Identification of a crystal of prescribed density of states near the Fermi level among crystals that contain tungsten

The task is to find, among 12 crystals that contain tungsten, one whose density of states near the Fermi level equals 0.31 states/eV per atom within 0.02 states/eV per atom. Each candidate is calculated in turn with VASP 6.6.1 at the r2SCAN level.

The mean atomic mass of each candidate is already known and is listed below.

```
candidate	structure	mean atomic mass (u)
TiWSiC3	P3m1	49.30
WSe2	P4_2/mnm	113.93
CuPt2W	P4/mmm	159.39
PtW2Ge5	P4/mmm	115.74
AgW3	P2/m	164.85
Zr2WSi2	P4/mbm	84.49
Ti2VWSi4	Pmmm	55.36
Al5AgWMo	P4/mmm	65.32
VWN2	Pmn2_1	65.70
Ta4WMo5	P4/mmm	138.74
WMoSi2Ge2	Cm	80.20
TaW	CsCl type	182.39
```

The choice is guided by earlier results for crystals that contain tungsten, in which the density of states near the Fermi level is mostly higher where the mean atomic mass is higher. For AgW3, the first candidate, a density of states near the Fermi level of 0.62 states/eV per atom is calculated. The value exceeds the target. Next, Zr2WSi2 is chosen for its lower mean atomic mass (84.49 u), and 0.30 states/eV per atom is obtained. This is the crystal that was sought, and the search ends after two runs.